## Searching crystals that contain copper for a target elastic constant C13

To find which of 12 crystals that contain copper reaches an elastic constant C13 of 61.44 GPa within 3.00 GPa, the candidates are calculated in turn with WC in SIESTA. For each candidate, the volume per atom is already known from previous calculations and is listed below.

| candidate | volume per atom (Å³) |
|---|---|
| CuPtSn2 (P-3m1) | 19.57 |
| SrGaCuP2 (I-4m2) | 18.84 |
| Cu2HgSiSe4 (I-42m) | 22.27 |
| NaLiCu2Se2 (P4mm) | 17.58 |
| LaCu2 (P6/mmm) | 19.95 |
| CuAuI2 (P3m1) | 30.44 |
| LaCuO2 (P6_3/mmc) | 17.80 |
| TiCu3 (Fm-3m) | 12.36 |
| TlCuS2 (P-4m2) | 22.30 |
| ZnCu2SiS4 (I-4) | 17.70 |
| GaCuSe2 (I-42d) | 22.15 |
| Cu7AgO4 (R-3m) | 12.96 |

In earlier results for crystals that contain copper, the elastic constant C13 mostly falls as the volume per atom rises, so that a larger volume per atom goes with a lower elastic constant C13. The candidates are chosen accordingly.

For the first candidate, CuPtSn2, the calculation gives 85.50 GPa. Because the value is too high, the search turns to TlCuS2, which has a larger volume per atom (22.30 Å³). The calculation gives 55.13 GPa. From the last two points, a straight line predicts a volume per atom of roughly 21.73 Å³. The nearest remaining crystal is GaCuSe2, with 22.15 Å³. It yields 55.47 GPa. To bring the value up, the next candidate should have a smaller volume per atom. The choice is LaCu2, at 19.95 Å³, which gives 60.54 GPa. That meets the target of 61.44 GPa within the tolerance, and the search stops after four runs.